Target: a minimum optical phonon frequency of 68.2 cm⁻¹ for ZnHgS2 (P3m1), within 0.7 cm⁻¹. Variable: strain along [0001] under uniaxial stress. Method: Stillinger-Weber in LAMMPS. Runs are available only at -1.6, -0.8, 0, +0.8 and +1.6 %.

Run 1 at +0.8 % yields 71.1 cm⁻¹. This is above the target. To find which way to go, a second run follows at 0 %. It gives 74.4 cm⁻¹.

The last two runs, joined by a straight line, put the target near +1.50 %. The run at +1.6 %, the closest setting available, gives 67.8 cm⁻¹. This meets the target of 68.2 cm⁻¹ within tolerance, so no further runs are needed.